Task: find the strain along [010] under uniaxial stress at which the band gap of AlIn2Se3 (P1) reaches 1.824 eV, within 0.020 eV. Calculations with HSE06+D3 in VASP 6.6.1. Runs are available only at 0, +1.2, +2.4 and +3.6 %.

Start at +1.2 %. Result: 1.725 eV. Too low. One run does not show the direction, so a second run at 0 %: 1.825 eV. This is within the tolerance around the target of 1.824 eV, so the search ends here after two runs.